### Locating a specified volume per atom among crystals of space group P-3m1

Candidates: 12 crystals of space group P-3m1. The volume per atom of each is calculated in turn with PBE+U in VASP 6.6.1 until one reaches 14.04 Å³ within 0.30 Å³.

The table below gives the mean atomic mass of every candidate, which is known beforehand.

\begin{tabular}{lr}
\hline
candidate & mean atomic mass (u) \\
\hline
Sr5Cr3Fe2O14 & 38.74 \\
V2Tl3BiO8 & 75.14 \\
Sr5V3Co2O14 & 38.87 \\
Mg3NiGe2O8 & 28.92 \\
Rb3V2FeO8 & 38.72 \\
Sr5Mn5O14 & 39.03 \\
K2Ni2Bi2O7 & 55.81 \\
TlFeMo2O8 & 48.34 \\
Cs2Ni2Sb2O7 & 56.82 \\
Ba3Nb2CrO9 & 52.92 \\
Li6MnCr2F18 & 20.09 \\
Rb3V2CrO8 & 38.45 \\
\hline
\end{tabular}

Earlier results for crystals of space group P-3m1 show that a higher mean atomic mass mostly goes with a larger volume per atom. This guides the choice among crystals of space group P-3m1.

1. First run: Mg3NiGe2O8, giving 11.24 Å³.
2. Since the value falls short of the target, Sr5V3Co2O14 is chosen next for its higher mean atomic mass of 38.87 u. Result: 13.84 Å³.

This crystal satisfies the requirement, so no further candidates are checked. Total: two runs.